Problem: find the biaxial strain in the (001) plane for which the calculated density of LaZr3Si4 (Pm) lies within 0.008 g/cm³ of 5.696 g/cm³. Method: PET-MAD-S 1.6, in UPET 0.3.1. Only the following settings are available for runs: -2.25, -1.5, -0.75 and 0 %.

A first calculation at 0 % yields 5.588 g/cm³. Our current result is too low. We know that stretching a crystal usually lowers its density, and this tells us to move to -1.5 %. There the value is 5.692 g/cm³. We have reached the target of 5.696 g/cm³ within the tolerance, which ends the search.